**A wanted ionisation energy among films that contain germanium**

Among 13 films that contain germanium, the one with an ionisation energy of 9.5 eV, within 0.1 eV, is sought. The ionisation energy is calculated for one candidate at a time, with HSE06 in VASP 6.6.1. A separate method, PBEsol, was used earlier to relax the structures.

For each candidate, band gap has already been calculated. The results are given in the table.

| candidate | crystal structure | film | band gap (eV) |
|---|---|---|---|
| Si2Ge(100) | C2/m | 11.7 Å, H-capped | 1.66 |
| Mg4SiGe(11-20) | R-3m | 11.2 Å | 0.62 |
| Ge2SnS3(11-20) | P3m1 | 7.7 Å | 1.41 |
| MgGeN2(11-20) | P3m1 | 8.0 Å | 1.97 |
| HfPtGe(110) | half-Heusler | 10.8 Å | 0.33 |
| Si3GeSn2(100) | Imm2 | 6.2 Å, H-capped | 1.74 |
| ZnGeN2(010) | Pna2_1 | 9.6 Å | 2.90 |
| SiGe2F(001) | – | 10 Å, H-capped, F at the surface | 1.40 |
| GeO2(0001) | P3_221 | 7.6 Å | 4.43 |
| SiGe3F(010) | – | 13 Å, H-capped, F at the surface | 0.93 |
| ZrGeO4(100) | I-4m2 | 5.7 Å | 4.31 |
| GeS(11-20) | R3m | 22.6 Å | 0.91 |
| Si3Ge2(110) | C2/m | 7.7 Å, H-capped | 2.19 |

The choice is guided by earlier results for films that contain germanium. In these, a larger band gap mostly went with a higher ionisation energy. The search begins with Si3Ge2(110). It gives 5.3 eV. This is too low. So a crystal with a larger band gap is taken next: GeO2(0001), with 4.43 eV. It gives 9.5 eV. With this crystal, the search is complete after two runs.